This page records a search among 8 crystals of space group R3m that contain oxygen for a bulk modulus of 49 GPa, with a tolerance of 3 GPa. Each candidate is calculated in turn with r2SCAN in VASP.

Earlier calculations give the following formation energies for the candidates.

| candidate | formation energy (eV/atom) |
|---|---|
| ScSbO3 | -2.6152 |
| Sn4S7O | -0.6120 |
| CsClO3 | -0.8530 |
| LaSbO3 | -2.5989 |
| KNbO3 | -2.8282 |
| RbClO3 | -0.8386 |
| KClO3 | -0.8279 |
| RbBrO3 | -0.7442 |

Among crystals of space group R3m that contain oxygen, a higher formation energy has mostly gone with a lower bulk modulus in earlier results. We use this to choose the next candidate.

For RbClO3, the first candidate, the calculated bulk modulus is 22 GPa. The result is too low. Choosing a lower formation energy, we take CsClO3, whose formation energy is -0.8530 eV/atom, and get 19 GPa. Contrary to the rule of thumb, CsClO3 takes us further from the target. The formation energy evidently does not decide everything, and we carry on. Since the value is too low, a crystal with a lower formation energy comes next. That is ScSbO3, at -2.6152 eV/atom, and it yields 88 GPa. This is above the target, so we move to a crystal with a higher formation energy, namely LaSbO3 (-2.5989 eV/atom), which gives 52 GPa. This crystal is the one sought, which ends the search after four runs.